The aim is to find the strain along [0001] under uniaxial stress at which BiTeCl (P6_3mc) has a band gap of 1.61 eV to within 0.01 eV, using r2SCAN+D3(BJ) in the unnamed code. The settings open to us are limited to -0.75, 0, +0.75 and +1.5 %.

At 0 % the result is 1.53 eV. This falls short of the target. To find the direction, a second run at -0.75 % was needed, and it gives 1.49 eV. Drawing a straight line through the last two results suggests about +1.50 %. The nearest setting we can use is +1.5 %, giving 1.60 eV. Close enough to 1.61 eV, so the search is complete.